Finding the strain along [001] under uniaxial stress at which HfPtSi (Pnma) reaches a target mean nearest-neighbour distance

We sought the strain along [001] under uniaxial stress at which the mean nearest-neighbour distance of HfPtSi (Pnma) reaches 2.514 Å, within 0.003 Å, using PBEsol calculations in GPAW 26.7.0. Only the settings -3, -1.5, 0, +1.5 and +3 % are accessible in the present set of runs.

Our initial setting of 0 % gives 2.553 Å. At this stage the result was too high. It is known that stretching a crystal usually moves its atoms apart, so −3 % was chosen next, giving 2.513 Å.

This lies within the tolerance, and the search for 2.514 Å ended after two runs. A value of exactly 2.514 Å corresponds, by interpolation, to roughly −2.93 %.